## Dependence of the density of InAgS2 (R-3m) on pressure

Target: a density of 6.644 g/cm³ for InAgS2 (R-3m), to within 0.050 g/cm³. Variable: pressure. Calculations: PBEsol, SIESTA 5.4.2. Calculations are available only at 0, 4, 8 and 16 GPa.

The search begins at 0 GPa with a result of 6.145 g/cm³. It is known that pressure raises the density. As the value so far is too low, the search continued with 4 GPa. The result was 6.420 g/cm³.

By a linear estimate from the two latest runs, the target lies at about 7.3 GPa. The run is made at 8 GPa, the nearest possible setting, and gives 6.656 g/cm³. The deviation from the target 6.644 g/cm³ is within the tolerance, so the search stops here.